Choosing from crystals that contain indium on the basis of formation energy

Candidates are drawn from 11 crystals that contain indium, and for each in turn the formation energy is calculated with PBEsol in SIESTA. The aim is a value of -1.99 eV/atom, within 0.08 eV/atom.

Values of the mean nearest-neighbour distance from earlier calculations are given for each candidate in the table below.

<table>
<tr><th>candidate</th><th>structure</th><th>mean nearest-neighbour distance (Å)</th></tr>
<tr><td>LiIn2Pd</td><td>Heusler</td><td>2.835</td></tr>
<tr><td>In2AgSn2</td><td>Fmm2</td><td>3.010</td></tr>
<tr><td>GaInAg2S4</td><td>I-42m</td><td>2.388</td></tr>
<tr><td>In3Ag5O4</td><td>Pm</td><td>2.130</td></tr>
<tr><td>In2Cu2TeS3</td><td>C2</td><td>2.377</td></tr>
<tr><td>Y2InN3</td><td>Immm</td><td>2.390</td></tr>
<tr><td>GaIn2P3</td><td>P3m1</td><td>2.463</td></tr>
<tr><td>CrInF4</td><td>P-43m</td><td>1.935</td></tr>
<tr><td>In4Ni3</td><td>I4/mmm</td><td>2.684</td></tr>
<tr><td>AlGa3InAs5</td><td>R3m</td><td>2.486</td></tr>
<tr><td>YSc6InN8</td><td>C2/m</td><td>2.232</td></tr>
</table>

Within crystals that contain indium, earlier work shows that a higher formation energy is mostly found together with a larger mean nearest-neighbour distance, and candidates are chosen accordingly.

The search begins with In4Ni3, which gives 0.03 eV/atom.

With the result above the target, CrInF4 follows, having a mean nearest-neighbour distance of 1.935 Å, which is smaller. Its result is -2.02 eV/atom.

The target is met by CrInF4, at -2.02 eV/atom, after two runs.